Screening crystals of space group I-42m that contain sulfur for a chosen elastic constant C33

Calculations with PBEsol in the unnamed code, one candidate at a time, are to find which of 12 crystals of space group I-42m that contain sulfur has an elastic constant C33 of 114.2 GPa within 2.0 GPa. The table below lists the formation energy of every candidate, taken from earlier calculations.

```
candidate  formation energy (eV/atom)
Mg2ZnHgS4                     −0.9627
Sc2CuAgS4                     −1.1520
Al2CuAgS4                     −0.7759
Be2GaCuS4                     −0.8438
Cu2ZnSnS4                     −0.4945
LiMg2InS4                     −1.1867
SrCu2SiS4                     −0.9251
Ca2AlAgS4                     −1.3181
Zn2AlCuS4                     −0.8358
LiMg2GaS4                     −1.2299
MgAg2SnS4                     −0.5456
TaCu3S4                       −0.5506
```

Since earlier results for crystals of space group I-42m that contain sulfur mostly pair a higher formation energy with a higher elastic constant C33, the search is steered accordingly. The search starts with Ca2AlAgS4, which gives 64.0 GPa. The result is too low, which points to a higher formation energy. The next candidate is therefore Al2CuAgS4, with a formation energy of −0.7759 eV/atom, and it gives 104.8 GPa. Since the result is too low, TaCu3S4 is taken next, with its higher formation energy of −0.5506 eV/atom. It gives 113.8 GPa. This crystal is therefore the one sought, found after three runs.